Which of 11 crystals of space group Pmm2 has a mean nearest-neighbour distance of 2.4826 Å, within 0.0300 Å? I calculate the mean nearest-neighbour distance candidate by candidate with MACE-MPA-0 in MACE. I use the known mean atomic mass of each candidate, given in this table:

```
candidate,mean atomic mass (u)
FeCoNiPt,92.14
Sr2ScNbO6,40.91
Mg2ZnCdO4,36.30
Fe2CoNi,57.33
MgCdSeS,61.94
K2NbSbO6,38.89
CdHgPBr,105.97
AlIn3Sb4,107.31
Ti2TaCo8Ni,67.24
Sr2TiSnO6,43.78
CaCdAsI,88.58
```

I guide the choice by a trend seen in earlier results for crystals of space group Pmm2: those with a higher mean atomic mass mostly have a larger mean nearest-neighbour distance. I start with Sr2ScNbO6. Its mean nearest-neighbour distance comes out as 2.1183 Å. The last value is too low. I continue with CaCdAsI, whose mean atomic mass of 88.58 u is higher, and get 2.7701 Å. The linear estimate points to a mean atomic mass of about 67.55 u. I take Ti2TaCo8Ni, whose mean atomic mass of 67.24 u is nearest among the remaining ones, and get 2.5415 Å. Linear estimate from the last two results: the target at a mean atomic mass near 61.74 u. The closest remaining candidate is MgCdSeS, with 61.94 u, and it yields 2.5431 Å. The result for MgCdSeS moved away from the target, against the rule of thumb. The mean atomic mass is clearly not all that counts. I continue the search. Since the result exceeds the target, I choose Fe2CoNi, with a lower mean atomic mass of 57.33 u. It yields 2.4865 Å. The result is close enough to 2.4826 Å, so this crystal is my answer.